To find out at which biaxial strain in the (001) plane the in-plane stress of BN (zinc blende) equals 7.8 GPa to within 2.0 GPa, a series of BLYP calculations was run in VASP. Only the settings -2, -1, +1 and +2 % were available for the runs.

The first run, at −1 %, gives −9.0 GPa.

Physics gives a clear hint here: more stretching needs more tensile stress. With the value too low, the next setting to try was +2 %, and it produced 16.1 GPa.

A linear estimate from the last two runs puts the target near +1.0 %, so I chose the nearest available setting, +1 %, where the result is 8.3 GPa.

With 8.3 GPa at +1 %, the target of 7.8 GPa is met, and the search was completed in three runs.